Electron affinity of CdS (wurtzite) as a function of thickness of a film with (10-10) faces

For CdS (wurtzite), the electron affinity is to be brought to 4.605 eV, within 0.040 eV, by choice of thickness of a film with (10-10) faces. Each run is a calculation with PBEsol in the unnamed code. Admissible settings: 3.6, 7.1, 10.7 and 14.3 Å. No intermediate values can be computed.

At 10.7 Å, the first run yields 4.499 eV.
Too low, direction unknown. Second run at 3.6 Å: 3.773 eV.
The value moved away from the target. Turning to the other side, to 14.3 Å, gives 4.600 eV.
This meets the target 4.605 eV within the tolerance. The search ends, having taken three runs.